The share of Al replaced by In needed for a set volume per atom of Al2O3 (R-3c)

Goal: the share of Al replaced by In at which Al2O3 (R-3c) has a volume per atom of 13.1 Å³, within 0.2 Å³. Calculations with MACE-MPA-0 in MACE 0.3.16. The settings are limited to 0, 25, 50, 75 and 100 %.

First run at 0 %: 8.7 Å³. Value too low at the extreme setting of the first run. That leaves settings on one side only. Next: 50 %, giving 10.6 Å³. Moving further the same way, to 75 %: 11.9 Å³. The last two points, joined by a straight line, give about 98 %. Closest available is 100 %, giving 13.2 Å³. This is within tolerance, and the search ends after four runs.